**A beginner's guide to choosing among crystals of three elements by density**

We want to find, among 15 crystals of three elements, a crystal with a density of 1.83 g/cm³, allowing 0.30 g/cm³ either way. The density is calculated for one candidate after another with PBEsol in Quantum ESPRESSO.

For every candidate, the mean atomic mass is already known. The table lists it.

```
candidate  structure  mean atomic mass (u)
Ta3NbC4         Cmmm                    85
YAu2Sn       Heusler                   150
MgZn2Se3        Imm2                    65
NaNiO2          R-3m                    28
Pb2SeS         P-4m2                   131
BaCrS2        P4/nmm                    63
BiPO4           Cmcm                    51
PdSiGe        P4/nmm                    69
Ca2OsH6        Fm-3m                    31
LiClO4      P4_2/nmc                    18
Sc3InC         Pm-3m                    52
NaGaSe2        I-42d                    63
Zr3MoN4        P-6m2                    53
Mg4Tl3Ag       Im-3m                   102
Ti2SiC         P-6m2                    34
```

Earlier results tell us something helpful about crystals of three elements: those with a higher mean atomic mass mostly have a higher density. We let this guide the search. Starting with Pb2SeS, we get a density of 5.93 g/cm³. Too high. The next candidate should have a lower mean atomic mass, so we take Ta3NbC4, at 85 u, and get 12.96 g/cm³. The result for Ta3NbC4 moved away from the target, against the rule of thumb. So the mean atomic mass is not all that counts, and we go on with the search. We are above the target, so we go to LiClO4, whose mean atomic mass of 18 u is lower. This gives 1.97 g/cm³. We are now close enough to the target of 1.83 g/cm³, and this crystal is the one we wanted.